**Setting the minimum direct gap of Pb2TeSe (Pm) through control of biaxial strain in the (010) plane**

The aim is to find the biaxial strain in the (010) plane that brings the minimum direct gap of Pb2TeSe (Pm) to 0.60 eV within 0.02 eV, using r2SCAN calculations performed in VASP 6.6.1. The available runs are restricted to the settings -3, -1.5, 0, +1.5 and +3 %.

A first calculation at 0 % gives 0.82 eV.
This is above the target, and a single run does not show in which direction to move. A second run is therefore made at -3 %. It gives 0.59 eV.
This lies within the tolerance, and the search is complete after two runs.
Interpolation between the runs places exactly 0.60 eV at about -2.87 %.